# Locating a wanted band gap among crystals of space group I4/mcm

The band gap of 8 crystals of space group I4/mcm is calculated one by one with HSE06 in VASP 6.6.1 until one comes within 0.1 eV of 2.7 eV. Structural relaxation had been done earlier, with LDA. The table below gives the known mean atomic mass of each candidate.

| candidate | mean atomic mass (u) |
|---|---|
| AlTlSe2 | 97.3 |
| MgTiO3 | 24.0 |
| TlTe | 166.0 |
| PbTiO3 | 60.6 |
| SrTiO3 | 36.7 |
| CaTiO3 | 27.2 |
| InTlSe2 | 119.3 |
| GaTlSe2 | 108.0 |

Since earlier results for crystals of space group I4/mcm show that those with a higher mean atomic mass mostly have a smaller band gap, the mean atomic mass of each candidate offered a guide to where its band gap would lie.

The first candidate is GaTlSe2, and its band gap comes out as 0.7 eV.

With the value too low, a candidate with a lower mean atomic mass follows. SrTiO3, whose mean atomic mass is 36.7 u, gives 3.5 eV.

A straight line through the last two results puts the target at a mean atomic mass of about 57.1 u. Of the candidates left, PbTiO3 comes nearest (60.6 u), and it gives 2.7 eV.

This matches the target of 2.7 eV, so the search stops with this crystal.